Among 13 crystals that contain aluminium, I search for a band gap of 5.2 eV within 0.1 eV, using PBE in FLEUR MaX-R8.1 for one candidate after another. All structures come from an earlier relaxation with PBEsol.

For all candidates, the mean atomic mass is known in advance:

| candidate | mean atomic mass (u) |
|---|---|
| Al2CuSe4 (spinel) | 61.91 |
| YAlO3 (R-3c) | 32.78 |
| YAl2InN4 (P-42m) | 39.21 |
| ScAlGaInN4 (Imma) | 39.06 |
| Hf4Al6CuAu (C2/m) | 94.70 |
| Al2InSb2As (Imm2) | 81.20 |
| TaAlCoCu (P4mm) | 82.60 |
| AlGaW4C2 (P-6m2) | 107.01 |
| AlBiO3 (R3c) | 56.79 |
| Hf3AlN (Cmcm) | 115.29 |
| AlGaIn2N4 (Pm) | 47.80 |
| LiAl (Fd-3m) | 16.96 |
| YAlO3 (P6_3/mmc) | 32.78 |

For crystals that contain aluminium, a higher mean atomic mass has mostly gone with a smaller band gap in earlier results, and this guided my choice.

1. My first calculation is for AlBiO3 and gives 2.9 eV.
2. Since the value is below the target, I choose YAlO3 (R-3c), whose mean atomic mass is lower at 32.78 u. Its result is 5.1 eV.

This is the crystal I was looking for.